**Searching among sheets that contain chlorine for a wanted work function**

Using rev-vdW-DF2 in VASP, we calculate the work function of 13 sheets that contain chlorine one by one until a value of 6.4 eV, within 0.1 eV, turns up. Earlier calculations give the following values of mean nearest-neighbour distance for the candidates:

```
candidate                           form  mean nearest-neighbour distance (Å)
FeNiCl4                     single layer                                 2.41
NbBiCl                          2 layers                                 2.71
TiFeCl6                     single layer                                 2.37
FeCl2      parallel, Cl over a deeper Cl                                 2.45
CuCl2                           2 layers                                 2.29
FeRuCl6                     single layer                                 2.35
TiCl3                           2 layers                                 2.41
VClO                            2 layers                                 2.08
In2SbCl                         2 layers                                 2.82
MnFeCl4                         2 layers                                 2.48
VCrCl6                      single layer                                 2.35
VCl3                        single layer                                 2.37
FeCuCl4                         2 layers                                 2.39
```

Earlier results for sheets that contain chlorine show that those with a larger mean nearest-neighbour distance mostly have a smaller work function. We use this to guide the choice.

We start with CuCl2. Its work function comes out as 6.7 eV. The value is above the target. A larger mean nearest-neighbour distance is therefore sought, and TiFeCl6 (2.37 Å) is calculated next, giving 6.0 eV. Because the result is too low, FeRuCl6 is calculated next. Its mean nearest-neighbour distance of 2.35 Å is smaller, and it yields 6.4 eV. The value is within the tolerance, so the search ends with this crystal after three runs.